### Screening crystals of space group Pm that contain phosphorus by Young's modulus

Among 12 crystals of space group Pm that contain phosphorus, we seek one with a Young's modulus of 118.00 GPa, allowing a deviation of 1.00 GPa. Each candidate is calculated separately with r2SCAN, using the unnamed plane-wave code. Values of the mean nearest-neighbour distance for all candidates, taken from earlier calculations, appear in the following table.

| candidate | mean nearest-neighbour distance (Å) |
|---|---|
| GaIn3P4 | 2.4614 |
| Al2GaInP4 | 2.3840 |
| Al3In3SbAs2P3 | 2.4837 |
| GaIn3As2P2 | 2.4977 |
| Al4As3P | 2.4171 |
| Ga4Sb2AsP | 2.4660 |
| Ga4SbAsP2 | 2.4080 |
| GaInAsP | 2.4422 |
| Li6AsPO8 | 1.7378 |
| Al2In2As3P | 2.4732 |
| In4As3P | 2.6027 |
| Ga3InAs2P2 | 2.4036 |

Among crystals of space group Pm that contain phosphorus, earlier results indicate that a larger mean nearest-neighbour distance mostly goes with a lower Young's modulus, so the search was steered by the mean nearest-neighbour distance of each candidate.

For Ga4SbAsP2, the first crystal tried, the result is 115.90 GPa.

Being below the target, this calls for a smaller mean nearest-neighbour distance. The next candidate is therefore Al2GaInP4, whose mean nearest-neighbour distance of 2.3840 Å leads to 117.33 GPa.

With this the search ended, since this crystal meets the target of 118.00 GPa, after two runs in total.